**Screening crystals that contain lead by minimum direct gap**

This section looks for a minimum direct gap of 2.401 eV among 12 crystals that contain lead, with a tolerance of 0.090 eV. Calculations use PBEsol in FLEUR and are done one by one. Relaxation of the structures was done earlier with r2SCAN, not with the method used here. We already have the mean atomic mass for every candidate, as follows.

```
candidate              mean atomic mass (u)
NbRhPb (half-Heusler)                134.34
Ag2PbO2 (C2/c)                        90.99
ZrSnPb2O6 (Pmm2)                      72.03
ScNbPb2O6 (P4/mmm)                    64.83
Cs4CdPb3Br12 (Im-3m)                 111.22
HfAl2PbO6 (I-42m)                     53.56
SnPbO3 (R3m)                          74.78
Ge2PbTe3 (Immm)                      122.54
Cs2PbCl6 (Fm-3m)                      76.19
HfSnPb2O6 (P4/mmm)                    80.76
PbTe (rock salt)                     167.40
Pb4TeSe2S (C2/m)                     143.30
```

For crystals that contain lead, a higher mean atomic mass mostly goes with a smaller minimum direct gap. The choice of candidate follows this.

The search begins with Pb4TeSe2S. The calculated minimum direct gap is 0.426 eV. This is too low. A crystal with a lower mean atomic mass is next: ZrSnPb2O6, with 72.03 u. It gives 2.709 eV. The linear estimate for the mean atomic mass is about 81.65 u. HfSnPb2O6 comes closest among the remaining candidates, at 80.76 u. Result: 2.440 eV. This crystal is the one that was looked for.